The in-plane stress of InBSb2 (P-4m2) is to reach 1.6 GPa within 0.2 GPa. The biaxial strain in the (001) plane needed is found by calculations with PET-OMAD-S in UPET 0.3.1. Of all settings, only -2, -1, +1 and +2 % can be used for runs.

At −2 % the value is −1.5 GPa. As more stretching needs more tensile stress, a value that is too low points to +1 %. That run gives 0.9 GPa. A straight line through the last two runs reaches the target at about +1.9 %. The nearest available setting, +2 %, gives 1.5 GPa. That matches 1.6 GPa within tolerance, and the search stops here, after three runs.